**Films with (10-10) faces screened by surface energy**

Target: a surface energy of 2.3 J/m² ± 0.1 J/m². Candidates: 12 films with (10-10) faces. Method: EAM, LAMMPS 22 Jul 2025, one candidate per run. The candidates and their mean nearest-neighbour distance, as obtained in earlier calculations, are set out below.

| candidate | crystal structure | film | mean nearest-neighbour distance (Å) |
|---|---|---|---|
| TaCo2(10-10) | P6_3/mmc | 8.1 Å | 2.47 |
| Cu5W(10-10) | P6_322 | 11.7 Å | 2.49 |
| Mg5Pb(10-10) | P-62m | 4.8 Å | 3.19 |
| AgAu(10-10) | R-3m | 4.2 Å | 2.73 |
| TaW2(10-10) | P-3m1 | 11.8 Å | 2.72 |
| Fe3Co3NiPd2(10-10) | P31m | 15.4 Å | 2.50 |
| AlAg(10-10) | R-3m | 5.9 Å | 2.77 |
| AuPt(10-10) | R-3m | 4.1 Å | 2.66 |
| TaAl(10-10) | R-3m | 6.7 Å | 2.78 |
| ZrTi(10-10) | P-3m1 | 10.5 Å | 2.95 |
| NiPd(10-10) | R-3m | 4.7 Å | 2.49 |
| Pd(10-10) | hcp | 4.8 Å | 2.65 |

Within films with (10-10) faces, the mean nearest-neighbour distance and the surface energy have so far tended to move in opposite directions, those with a larger mean nearest-neighbour distance mostly having a lower surface energy. This informs the selection. NiPd(10-10) is calculated first, giving a surface energy of 1.7 J/m². The result falls short of the target. The next candidate therefore has a smaller mean nearest-neighbour distance: TaCo2(10-10) (2.47 Å), which gives 2.3 J/m². That identifies the crystal in question, and the search stops here.